Determination of the pressure at which FeB4 (Pnnm) attains a given lattice parameter a

Calculations with PBEsol in GPAW 26.7.0 are used to determine the pressure at which the lattice parameter a of FeB4 (Pnnm) equals 4.4475 Å, within 0.0030 Å. Only a limited set of settings is available for the calculations, namely 0, 2.5, 5, 7.5 and 10 GPa.

A first run is made at 10 GPa, and a value of 4.4157 Å is obtained. It is known that pressure usually shortens the lattice parameters. With the current value too low, the setting is therefore moved to 5 GPa, and 4.4458 Å is obtained. This value is accepted, as it lies within the tolerance of the target.